Which share of Lu replaced by Sc gives Lu2AlGaO6 (R3) a density of 8.12 g/cm³? The tolerance is 0.20 g/cm³. Runs with SevenNet-0 in SevenNet settle this. The permitted settings are 0, 25, 50, 75 and 100 %. Runs at other settings are not possible.

Starting at 75 % gives a value of 5.41 g/cm³.

The target is higher. With one run only, the way to go is unclear. The next run is at 25 %. It gives 7.27 g/cm³.

A straight line through the last two runs reaches the target at about 2 %. The nearest available setting is 0 %. It gives 8.20 g/cm³.

The result matches the target of 8.12 g/cm³ within the tolerance. The search stops after three runs.